Calculations with LDA in GPAW were run on one candidate at a time to find which of 13 crystals of space group P-6 had a band gap of 0.17 eV, within 0.02 eV. All structures used here had been relaxed beforehand with PBE.

For each candidate, the mean atomic mass was known beforehand:

```
candidate    mean atomic mass (u)
Ta5NbC6                      89.1
CaHgSnSe3                    99.4
CaHgPbSe3                   114.1
HgW6SiSe6                   129.0
TaVN2                        65.0
Ti3Co3SiGe2                  54.9
Si3Ge3N8                     29.6
V3In3N8                      43.5
CdW6PbSe6                   135.5
Ge3Sn3N8                     49.0
CdW6SnSe6                   129.1
V3Ga3N8                      33.9
CaHgGeSe3                    91.7
```

The choice was guided by earlier results for crystals of space group P-6: in most of them, a higher mean atomic mass came with a smaller band gap.

The search began with CdW6PbSe6, whose band gap came out as 0.00 eV. Since the last result fell short of the target, HgW6SiSe6 was tried next, as its mean atomic mass of 129.0 u was lower. It gave 0.00 eV. The result was below the target, so the next candidate had a lower mean atomic mass. This was CaHgPbSe3 (114.1 u), which gave 0.15 eV. The tolerance was met with this crystal, and the search ended.